The aim was to find which of 9 crystals that contain ruthenium has a maximum atomic spin moment of 2.3 μB to within 0.1 μB. Candidates were calculated one after another with VASP 6.6.1 at the AM05 level. Values of the density of states near the Fermi level are available from earlier calculations for all candidates and are collected in the following table.

| candidate | DOS within 0.2 eV of the Fermi level (states/eV per atom) |
|---|---|
| Mn2CoRuGe2 (P-6m2) | 0.719 |
| TaNbCoRu5 (Pmm2) | 1.100 |
| CoNiPtRu3 (P4mm) | 1.354 |
| FeRu2Sn (Heusler) | 0.667 |
| BaRuO3 (cubic perovskite) | 0.765 |
| CoNi2Ru (F-43m) | 1.756 |
| Sr2FeRuO6 (Fm-3m) | 0.541 |
| FeRu (R-3m) | 1.360 |
| NiRuGe (P4/nmm) | 1.281 |

Candidates were selected with the help of earlier results for crystals that contain ruthenium, which show that a higher density of states near the Fermi level mostly coincides with a smaller maximum atomic spin moment.

1. A value of 0.4 μB was obtained for the first candidate, NiRuGe.
2. This result is too low, so a crystal with a lower density of states near the Fermi level was chosen next: FeRu2Sn, whose density of states near the Fermi level is 0.667 states/eV per atom. It gave 3.1 μB.
3. Fitting a straight line to the last two results pointed to a density of states near the Fermi level of about 0.849 states/eV per atom. Next was BaRuO3, with 0.765 states/eV per atom, the nearest available. Result: 0.7 μB.
4. A straight line through the last two results put the target at a density of states near the Fermi level of about 0.700 states/eV per atom. Of the candidates left, Mn2CoRuGe2 came nearest, at 0.719 states/eV per atom, and gave 2.5 μB.

The search was ended without a match after four runs. From the results obtained and the rule used to guide the search, the wanted crystal would be expected to have a density of states near the Fermi level between 0.719 states/eV per atom and 0.765 states/eV per atom, but none of the untried candidates falls within this interval. The closest value was found for Mn2CoRuGe2, at 2.5 μB.